The search described below seeks the share of Al replaced by Hg at which Al5CuMo2 (P4/mmm) has a lattice parameter a of 3.7606 Å, within 0.0010 Å, with every run done with r2SCAN in VASP. Runs are available at 0, 5, 10 and 20 % and at no other settings, which means the setting in question can only be one of these.

The initial run is made at 20 % and gives 3.7765 Å. With the first run placed at an extreme setting and its result too high, the remaining choices all lay on one side of it. The search therefore continued with 5 %, and the result there was 3.7601 Å. Since the value is within the tolerance, the search ends at this run, having used two runs in total. Between the runs, a value of exactly 3.7606 Å would correspond to about 5.46 %.